**A volume per atom to order: picking from crystals that contain chromium**

To find which of 10 crystals that contain chromium reaches a volume per atom of 10.37 Å³, to within 0.40 Å³, the candidates go through PBE calculations in VASP one at a time.

The mean atomic masses of all candidates are known from the start:

| candidate | mean atomic mass (u) |
|---|---|
| MnCrO4 (Cmmm) | 28.5 |
| VCrMo4N6 (P3m1) | 47.6 |
| Hf9MnCr3Mo (P6_3/mmc) | 136.7 |
| CrNi6Mo (Pmm2) | 62.5 |
| Cr9FeB6 (I4/m) | 36.8 |
| CrCo2BSb (Cmcm) | 60.5 |
| CrCoSi6As6 (P2_1) | 52.1 |
| MnCr2P3 (Pm) | 42.0 |
| Er3Mg2Cr13 (R-3m) | 68.1 |
| NbCrMo4N6 (P3m1) | 51.1 |

A pattern from earlier results for crystals that contain chromium helps here: those whose mean atomic mass is higher mostly have a volume per atom that is larger.

The first candidate is Er3Mg2Cr13, with a volume per atom of 15.10 Å³.

The result lies above the target. We move to a crystal with a lower mean atomic mass, Cr9FeB6 (36.8 u), and get 9.10 Å³.

The last two results, taken along a straight line, suggest a mean atomic mass of about 43.4 u. Among the remaining candidates, MnCr2P3 with 42.0 u lies closest. Its result is 12.19 Å³.

After three runs, the search stops here. The pattern in the data, together with the rule behind the search, places the wanted mean atomic mass somewhere between 36.8 u and 42.0 u. None of the remaining candidates lies in that interval, and the best result so far is 9.10 Å³, for Cr9FeB6.